Here the question is at what biaxial strain in the (111) plane the mean nearest-neighbour distance of Zn3O4 (Fd-3m) comes to 2.005 Å within 0.001 Å, and it is answered by MACE-MPA-0 calculations run in MACE. Only the settings -1.2, 0, +1.2 and +2.4 % were accessible in the calculations.

Starting at 0 %, the calculation yields 1.997 Å.

Given that stretching a crystal usually moves its atoms apart, and that the value so far is too low, the next setting is +1.2 %. It gives 2.005 Å.

With this value inside the tolerance, the search is complete.